The mean nearest-neighbour distance of Cu4AgAs3S4 (Pm) depends on the biaxial strain in the (001) plane. Target: 2.2833 Å, tolerance 0.0007 Å. Each run is a PBE calculation in GPAW. The calculations cover -1.5, -0.75, 0, +0.75 and +1.5 %. No other settings are available.

At 0 %, the first calculation gives 2.2855 Å.
Current result: too high. From physics, stretching a crystal usually moves its atoms apart. So the search moves to -1.5 %. Result: 2.2791 Å.
By a straight line through the last two results, the target lies at about -0.52 %. Closest setting: -0.75 %. It gives 2.2820 Å.
No setting meets the tolerance. The target 2.2833 Å lies between the results for -0.75 % and 0 %, two neighbouring settings. Neither is close enough. The nearest is -0.75 %, with 2.2820 Å. A straight line between the two results reaches the target at about -0.47 %.